To find which of 8 crystals of space group P4/mmm has a linear thermal expansion coefficient at 300 K of 45 ×10⁻⁶/K within 1 ×10⁻⁶/K, I calculated the linear thermal expansion coefficient at 300 K for one candidate at a time with PBEsol in VASP.

Previous calculations have already provided the bulk modulus of all candidates, as shown here:

| candidate | bulk modulus (GPa) |
|---|---|
| Al3Cu | 98.34 |
| VPd | 222.10 |
| NiCu2Ag | 163.96 |
| Sr2CaBiN | 50.84 |
| RuOsSi2 | 296.90 |
| La2PS | 84.86 |
| PtIr | 337.73 |
| Na2IBr | 19.26 |

A rule of thumb from earlier work on crystals of space group P4/mmm: where the bulk modulus is higher, the linear thermal expansion coefficient at 300 K is mostly smaller. This guides the choice here. For La2PS, the first one tried, the linear thermal expansion coefficient at 300 K is 9 ×10⁻⁶/K. We are below the target, so I chose Na2IBr, which has a lower bulk modulus (19.26 GPa). The calculation gives 45 ×10⁻⁶/K. So this crystal is the one, found after two runs.